The task is to find the biaxial strain in the (10-10) plane that brings the density of In2AsP (R3m) to 4.96 g/cm³, within 0.01 g/cm³, with GFN1-xTB calculations in tblite 0.8.0. Runs could be performed at -1.5, 0, +1.5 and +3 % and at no other settings.

The first run, at 0 %, gives 5.11 g/cm³. Since stretching a crystal usually lowers its density and the present value is too high, +1.5 % is the natural next setting. It yields 5.04 g/cm³. Drawn through the last two runs, a straight line meets the target at about +3.2 %. The next run is at +3 %, the nearest setting, and gives 4.97 g/cm³. The result meets the target of 4.96 g/cm³ within the tolerance, so the search stops here.